Setting the band gap of Sn2SeS3 (Pmc2_1) by strain along [010] under uniaxial stress

We want the strain along [010] under uniaxial stress at which Sn2SeS3 (Pmc2_1) has a band gap of 0.46 eV, give or take 0.01 eV. I used LDA in CP2K to find it. I took structures that had already been relaxed with PBE+D3(BJ). I can only run it at -1.2, 0, +1.2 and +2.4 %.

The first run, at 0 %, gives 0.49 eV. That lies above the target. A second run at +2.4 % was needed to find the direction. It gives 0.34 eV.

The results at 0 % and +2.4 % bracket the target. The next run was at +1.2 %, in between, and gives 0.42 eV. The target of 0.46 eV lies between the results for 0 % and +1.2 %. These two are neighbouring settings. Neither result is within the tolerance. The closer one is 0 %, with 0.49 eV. A straight line between the two results would reach the target at about +0.5 %.